## Debye temperature of crystals of space group Immm: search for a set value

Of 9 crystals of space group Immm, one with a Debye temperature of 614 K, within 10 K, is sought. Each candidate is calculated in turn with MACE-MPA-0 in MACE.

The volume per atom of each candidate is known from earlier calculations:

| candidate | volume per atom (Å³) |
|---|---|
| Ta2NbC3 | 11.28 |
| Na2TiO3 | 10.99 |
| LuY2N3 | 14.38 |
| La3Si2N3O4 | 12.10 |
| CoRu2Si6 | 14.17 |
| Li2TiO3 | 8.92 |
| K2TiO3 | 13.98 |
| TiSi2SnO8 | 9.74 |
| Rh2Ru | 14.11 |

Earlier results for crystals of space group Immm show that those with a larger volume per atom mostly have a lower Debye temperature. This guides the choice among the candidates.

Starting with LuY2N3, the Debye temperature comes out as 544 K. Below the target, so the choice moves to a smaller volume per atom. K2TiO3 (13.98 Å³) gives 490 K. The result for K2TiO3 moved away from the target, against the rule of thumb. So volume per atom is not all that counts. The search continues. Since the last result is too low, the next candidate has a smaller volume per atom: Ta2NbC3, at 11.28 Å³, giving 611 K. The result matches the target 614 K, so this is the crystal looked for. The search stops after three runs.